# The surface energy of films that contain gallium and the search for a given value

The question was which of 13 films that contain gallium has a surface energy of 1.80 J/m², within 0.07 J/m². The surface energy had to be calculated with r2SCAN in the unnamed code for one candidate at a time. As a starting point, here are the mean nearest-neighbour distances of the candidates from earlier calculations.

| candidate | crystal structure | film | mean nearest-neighbour distance (Å) |
|---|---|---|---|
| GaSb(11-20) | wurtzite | 6.4 Å | 2.64 |
| Al4GaAsP4(11-20) | R3m | 3.9 Å | 2.30 |
| Ga3AsN2(010) | Cmc2_1 | 8.9 Å | 1.98 |
| Ga2In3As5(11-20) | R3m | 8.4 Å | 2.51 |
| GaAlN2(11-20) | P3m1 | 4.8 Å | 1.84 |
| Ga2InAs3(100) | I-4m2 | 6.2 Å | 2.49 |
| GaInBiAs(11-20) | R3m | 8.8 Å | 2.56 |
| AlGa2N3(100) | Imm2 | 9.5 Å | 1.87 |
| GaIn4P5(11-20) | R3m | 8.2 Å | 2.47 |
| Al2GaIn3N6(010) | Cm | 5.0 Å | 1.90 |
| Ga3InSb2As2(11-20) | P3m1 | 10.7 Å | 2.53 |
| GaInP2(110) | Pmn2_1 | 3.6 Å | 2.32 |
| Al2GaAs2P(11-20) | P3m1 | 7.9 Å | 2.38 |

In earlier results for films that contain gallium, the mean nearest-neighbour distances and surface energies mostly move in opposite directions, a larger mean nearest-neighbour distance going with a lower surface energy. I used this when choosing among the candidates.

The first candidate was Ga2In3As5(11-20), for which the surface energy came out as 0.55 J/m².

Since this falls short of the target, I turned to a crystal with a smaller mean nearest-neighbour distance, namely Ga3AsN2(010) (1.98 Å), and obtained 1.07 J/m².

As the value was too low, I moved to GaAlN2(11-20), whose mean nearest-neighbour distance of 1.84 Å is smaller. It gave 2.31 J/m².

The last two results, taken on a straight line, point to a mean nearest-neighbour distance of about 1.90 Å. With 1.90 Å, Al2GaIn3N6(010) comes nearest of the remaining candidates, and its result was 1.79 J/m².

This crystal is therefore the one sought, found after four runs.